Target: a volume per atom of 26.012 Å³ ± 0.500 Å³ for In (I4/mmm). Parameter varied: share of In replaced by Al. Method: r2SCAN, VASP 6.6.1. Only the settings 0, 25, 50, 75 and 100 % are available for the calculations.

Run 1, at 75 %, gives 18.418 Å³. Too low. To learn which direction raises it, the next run is at 25 %, which gives 24.019 Å³. Estimate (straight line through the last two runs): about 7 %. Next run at 0 %, nearest available. Result: 26.298 Å³. With 26.298 Å³, the run at 0 % satisfies the target, so the search stops here after three runs.